## Elemental crystals screened for a target elastic constant C33

The task is to find a crystal among 12 elemental crystals whose elastic constant C33 is 912 GPa. A deviation of 30 GPa is allowed. We calculate one candidate after another with PBEsol in VASP. The volume per atom of each candidate was calculated earlier. The next table gives these values.

```
candidate,structure,volume per atom (Å³)
Au,P6_3/mmc,17.0
Os,hcp,13.9
S,P3_221,24.9
Fe,hcp,9.8
Sb,R-3m,29.9
Cu,P6_3/mmc,11.4
Zr,P6/mmm,22.2
Sr,hcp,52.3
Cd,I4/mmm,21.4
Mg,R-3m,22.5
C,R-3,5.6
Ir,hcp,14.1
```

Among elemental crystals, a larger volume per atom mostly goes with a lower elastic constant C33. This is known from earlier results. It guides the choice of candidates.

The first candidate is Ir. Its elastic constant C33 comes out as 669 GPa. We are below the target. Next is C, with a smaller volume per atom of 5.6 Å³. Its result is 926 GPa. The result is close enough to the target. This crystal is the answer.